This search asks which of 14 crystals of space group P-1 that contain oxygen has a band gap of 3.7 eV, within 0.2 eV. We calculate the band gap with PBEsol in SIESTA, one candidate at a time.

Each candidate comes with a known mean atomic mass, listed below.

```
candidate,mean atomic mass (u)
K4SnO4,37.7
Sr5Sb3O12,49.8
Sr5Sb2PO12,45.2
HfSi2SnO8,40.1
WMoO6,47.0
Na4SnO4,30.5
MgMoH2O5,22.5
ZnSn3O4,60.7
Zr2HfTiO8,44.7
HfSiSn2O8,47.7
BaSrCu2O4,52.0
ZrHf3O8,62.9
HfSiGeSnO8,43.8
MgWH2O5,32.2
```

Among crystals of space group P-1 that contain oxygen, a higher mean atomic mass mostly goes with a smaller band gap, according to earlier results. The search uses this to pick candidates. The search begins with Sr5Sb3O12, which gives 0.0 eV. Since the value is too low, we move to a lower mean atomic mass and calculate MgMoH2O5 (22.5 u), which yields 3.8 eV. This is the crystal the search looks for, so the search stops.